The mean nearest-neighbour distance of SiC (zinc blende) should reach 1.861 Å within 0.002 Å. The pressure is varied to find the point. Method: PBEsol, program: Quantum ESPRESSO. The choice is limited to 0, 5, 10 and 15 GPa. Runs at other settings are not possible.

Run 1, at 0 GPa: 1.886 Å.

The value so far is too high. It is known that pressure usually brings the atoms closer together. So the next setting is 10 GPa. It gives 1.860 Å.

This lies within the tolerance. The search ends.